Selecting among crystals that contain zirconium by density

The aim is to identify one of 12 crystals that contain zirconium with a density of 14.7 g/cm³, accurate to 0.3 g/cm³, and r2SCAN calculations in the unnamed plane-wave code are carried out candidate by candidate.

For all candidates the mean atomic mass is available in advance, as the following table shows.

| candidate | structure | mean atomic mass (u) |
|---|---|---|
| ZrSnPb2O6 | Pmm2 | 72.03 |
| Zr4Ti4ZnAg3 | I4mm | 78.78 |
| ZrHf2TaN4 | I-4m2 | 85.65 |
| Zr3TiRe8 | P3m1 | 150.93 |
| Zr3HfSi8 | P-1 | 56.40 |
| ZrZn2AuPd4 | R-3m | 105.58 |
| ZrHfNb2N4 | P-6m2 | 63.94 |
| ZrNi6Si3Ge3 | P-6m2 | 57.35 |
| Mg2Zr3TiO10 | Cm | 33.13 |
| Ba2SrZr2SnO9 | Cmmm | 53.83 |
| ZrHfN2 | R-3m | 74.43 |
| Zr3VRu3Si2 | P-62m | 76.00 |

Earlier results for crystals that contain zirconium point to a common trend: where the mean atomic mass is higher, the density is mostly higher as well. This relation guided the choice of candidates.

The search starts with ZrHfNb2N4, for which the calculation gives 9.5 g/cm³. As the result falls short of the target, the search turns to a crystal with a higher mean atomic mass, namely ZrZn2AuPd4 (105.58 u), and obtains 11.1 g/cm³. Since the target is undershot, the next candidate is Zr3TiRe8, whose mean atomic mass is higher at 150.93 u, and it returns 14.7 g/cm³. This crystal is therefore the one that was sought, and the search ended there.